Finding a crystal with a chosen electron affinity among sheets that contain oxygen

We calculate the electron affinity of 13 sheets that contain oxygen one by one with LDA in SIESTA 5.4.2 until one reaches 0.9 eV within 0.2 eV.

The following table shows the band gap of each candidate, taken from earlier calculations.

```
candidate	form	band gap (eV)
LiClO4	single layer	6.1
LiBrO4	single layer	3.1
LiIO4	single layer	2.0
CaH2O2	single layer	4.2
LiHO	4 layers	4.2
SnPb2O3	2 layers	1.1
MgO	single layer	3.3
Tl2O	single layer	0.7
HfSnO3	single layer	3.5
ZnH2O2	single layer	2.7
CdH2O2	single layer	2.4
CdPb5O6	single layer	2.4
PbSeO3	2 layers	3.0
```

Earlier results establish a rule that holds for sheets that contain oxygen: as the band gap rises, the electron affinity mostly falls. This rule steers the search.

We begin with Tl2O, which gives 4.3 eV. The value exceeds the target, so we move to HfSnO3, whose band gap of 3.5 eV is larger. It gives 2.1 eV. To bring the result down, we take a crystal with a larger band gap, namely CaH2O2 at 4.2 eV. Its result is 0.7 eV. The value lies within the tolerance, so this is the crystal in question and no further candidates need checking.